Our aim was to identify, among 12 films that contain tungsten, a crystal with a surface energy of 2.474 J/m² to within 0.060 J/m². Each candidate's surface energy was calculated in turn with PBEsol in VASP.

As a starting point, the mean nearest-neighbour distance of each candidate, obtained in earlier calculations, is given in the table below.

```
candidate       crystal structure    film  mean nearest-neighbour distance (Å)
Ir3W(0001)               P6_3/mmc   4.4 Å                                2.561
WMo5(100)                    P2/m   8.2 Å                                2.564
W2MoSi6(110)               I4/mmm   9.1 Å                                2.523
Ta2WMoSi8(010)               Cmm2   4.0 Å                                2.491
ReW2(001)                    Fmmm   6.6 Å                                2.641
Ag2W3(010)                   Fmmm   4.4 Å                                2.624
TaW(100)                     C2/m  16.0 Å                                2.705
TiW2(0001)              CdI2 type  13.7 Å                                2.628
TaW2Mo(010)                  Cmm2   4.5 Å                                2.581
WO2(001)                   rutile   6.7 Å                                1.929
TaNbW2Mo2(010)               Amm2   9.0 Å                                2.705
HfWN2(11-20)                P-6m2   8.8 Å                                2.112
```

For films that contain tungsten, previous results indicate that the surface energy tends to be higher where the mean nearest-neighbour distance is larger, and the choice of the next candidate followed this trend.

1. The search opened with TaW(100), which gave 3.741 J/m².
2. That was higher than wanted, so the search continued with Ta2WMoSi8(010), which has a smaller mean nearest-neighbour distance at 2.491 Å. Its result was 2.445 J/m².

With this result the sought crystal had been found, and no further candidates were examined.